Finding the biaxial strain in the (100) plane that gives W4Se5S3 (Cm) a target band gap

Goal: the biaxial strain in the (100) plane at which W4Se5S3 (Cm) has a band gap of 1.445 eV, within 0.006 eV. Calculations with HSE06+D3(BJ) in the unnamed code. Before these runs, each structure was relaxed with PBE+D3(BJ). The settings are limited to -3.6, -2.4, -1.2 and 0 %.

At 0 % the result is 1.333 eV.

With the first run at an end of the range and its value too low, only one direction is left. Running -1.2 % gives 1.363 eV.

A straight line through the last two runs reaches the target near -4.5 %. The nearest available setting is -3.6 %, which gives 1.449 eV.

That meets the target of 1.445 eV within tolerance after three runs. Search complete.